We calculate the change in volume per atom of 12 lanthanum-doped crystals one by one with r2SCAN in VASP until one reaches 1.726 % within 0.400 %. Earlier calculations give the distance to the site's neighbours of each candidate, as the following table lists.

| candidate | crystal structure | defect | mean distance to neighbours (Å) |
|---|---|---|---|
| In | bcc | La-doped, cell of 32 atoms | 3.42 |
| SrAg2Si2 | I4/mmm | La-doped, cell of 25 atoms | 3.35 |
| BaSnS2 | P2_1/c | La-doped, cell of 32 atoms | 3.00 |
| YSb | zinc blende | La-doped, cell of 32 atoms | 3.15 |
| MgZnO2 | P4/mmm | La-doped, cell of 32 atoms | 2.34 |
| Ba3Si4 | P4_2/mnm | La-doped, cell of 28 atoms | 3.26 |
| Y5Ir3 | P4/ncc | La-doped, cell of 32 atoms | 3.17 |
| BaAu5 | P6/mmm | La-doped, cell of 36 atoms | 3.53 |
| Ca5P8 | C2/m | La-doped, cell of 26 atoms | 3.07 |
| Ba2CaWS6 | I4/m | La-doped, cell of 30 atoms | 3.20 |
| W | bcc | La-doped, cell of 32 atoms | 2.80 |
| TiO2 | I4_1/amd | La-doped, cell of 30 atoms | 2.31 |

Among lanthanum-doped crystals, a larger distance to the site's neighbours mostly goes with a smaller change in volume per atom, according to earlier results. The search uses this to pick the next candidate.

Our first calculation, for La-doped SrAg2Si2, gives a change in volume per atom of -0.465 %. The value falls short of the target, so we move to La-doped Ca5P8, whose distance to the site's neighbours of 3.07 Å is smaller. It gives 0.571 %. A linear estimate from the last two results places the target near a distance to the site's neighbours of 2.76 Å. The nearest remaining candidate is La-doped W (2.80 Å), which yields 1.618 %. This crystal is the one the search looks for, so it ends here.